Target: a minimum direct gap of 3.578 eV, with a tolerance of 0.100 eV, from a pool of 13 crystals of three elements. We calculate candidates one by one with PBE+D3(BJ) in GPAW.

The table shows the volume per atom of every candidate, taken from earlier calculations.

```
candidate	structure	volume per atom (Å³)
MgCdTe2	I-42d	33.51
In3AsP2	I-4m2	26.37
MgHgSe2	P6_3mc	27.65
Zn2AsBr	P2	22.57
ZnWO4	C2/c	12.40
SiPBr	Ima2	26.33
Hf5Se8S2	P3m1	23.67
CdSnS3	R-3	21.94
Ga3InTe4	P3m1	30.99
SbOF	P2_1/c	15.49
MnReS4	P-1	16.83
BiSbTe3	P2_1/m	32.76
Ga2AsP	P-4m2	21.86
```

We can use what is known for crystals of three elements. In earlier results, those with a larger volume per atom mostly had a smaller minimum direct gap, so that is how we pick. Starting with In3AsP2, we get 0.296 eV. Below the target, so a smaller volume per atom is next: ZnWO4 with 12.40 Å³. Result: 3.566 eV. ZnWO4 meets the target with 3.566 eV, after two runs.